### Tuning the volume per atom of HfRuP (P-62m) by biaxial strain in the (11-20) plane

The question was at which biaxial strain in the (11-20) plane the volume per atom of HfRuP (P-62m) reached 14.94 Å³, within 0.03 Å³. I answered it with calculations using PET-MAD-S 1.6 in UPET 0.3.1. Only the settings -3, -2, -1 and 0 % were available for runs, so I could not check anything in between.

I started at -3 %, which gave 14.44 Å³. With the result too low, I used the fact that stretching a crystal usually gives it more volume to pick the side of the next step. -1 % gave 14.77 Å³. The last two runs, joined by a straight line, pointed to about 0.0 %. The closest setting I could use was 0 %, and it gave 14.94 Å³. That was within the tolerance of the target, so the search stopped there.